Target volume per atom for ZnSnO3 (R-3), varying the biaxial strain in the (0001) plane

This search looks for the biaxial strain in the (0001) plane that brings the volume per atom of ZnSnO3 (R-3) to 12.215 Å³, within 0.010 Å³, using PBE in CP2K. We can run at 0, +0.5, +1 and +1.5 %, nothing in between.

At +0.5 % the result is 12.143 Å³.

Next run: +1.5 %, chosen because the value is too low and stretching a crystal usually gives it more volume. It gives 12.289 Å³.

The last two runs give a linear estimate of about +0.99 %. Nearest available: +1 %, with 12.215 Å³.

Close enough to 12.215 Å³, and the search stops here.